The task is to find the pressure that brings the change in volume per atom of Zn2InCuSe4 (I-42m) to −0.94 % within 0.10 %. To this end, calculations were performed with PBE in the unnamed plane-wave code. It should be noted that results can be obtained only at 0.5, 1, 1.5 and 2 GPa.

The initial run was made at 1 GPa and produced −1.73 %. This value is too low, and a single run does not show in which direction to proceed. A second run was therefore made at 0.5 GPa, giving −0.89 %. This value agrees with the target of −0.94 % within the tolerance, and the search ends here.